Matching a required minimum direct gap within a set of crystals that contain magnesium

The objective was a minimum direct gap of 1.6 eV, within 0.1 eV, from one of 12 crystals that contain magnesium. Candidates were calculated one after another in Quantum ESPRESSO 7.5 with PBE+U. The crystal structures had been relaxed with PBE beforehand.

The candidates and their known mean atomic mass were as follows.

| candidate | mean atomic mass (u) |
|---|---|
| Mg2ZnCdO4 (R3m) | 36.30 |
| MgZnAl4O8 (F-43m) | 23.26 |
| Mg3Zn2O5 (C2/m) | 28.37 |
| MgZnGa4O8 (F-43m) | 35.47 |
| Mg3HgS4 (Cm) | 50.22 |
| MgZn3HgS5 (R3m) | 58.13 |
| Mg2ZnGeO4 (R3m) | 31.33 |
| MgZnW2O8 (P2) | 48.78 |
| K2MgZrO4 (F-43m) | 32.22 |
| Mg2SiO4 (I4/mmm) | 20.10 |
| YMg2VO6 (Cc) | 28.45 |
| MgZn3HgTe5 (R3m) | 105.90 |

Previous results for crystals that contain magnesium had shown that a higher mean atomic mass was mostly accompanied by a smaller minimum direct gap, and the next pick was based on this. The search started with Mg3Zn2O5, which gave 3.2 eV. The value was above the target. MgZn3HgS5 followed, with a higher mean atomic mass of 58.13 u, and yielded 0.9 eV. Drawing a straight line through the last two points gave a mean atomic mass of about 49.07 u. MgZnW2O8, with 48.78 u, was nearest among those left and yielded 3.2 eV. The last two results, joined by a straight line, indicated a mean atomic mass of roughly 55.28 u. The next candidate was Mg3HgS4 (50.22 u), giving 1.6 eV. The result met the target of 1.6 eV within the tolerance, so this was the crystal being sought.